Setting the strain normal to the plane of Al2NiRu (P4/mmm) by varying the biaxial strain in the (001) plane

At which biaxial strain in the (001) plane does the strain normal to the plane of Al2NiRu (P4/mmm) reach −0.43 %, within 0.10 %? Runs with LAK in VASP answer this. The available settings are -1.6, -0.8, +0.8 and +1.6 %. No other setting can be run.

The first run, at +1.6 %, gives −0.94 %. It is known that a crystal that is stretched in a plane usually gets thinner across it. Because the current value is too low, the next run used +0.8 % and obtained −0.49 %. This is within the tolerance. The search is complete after two runs.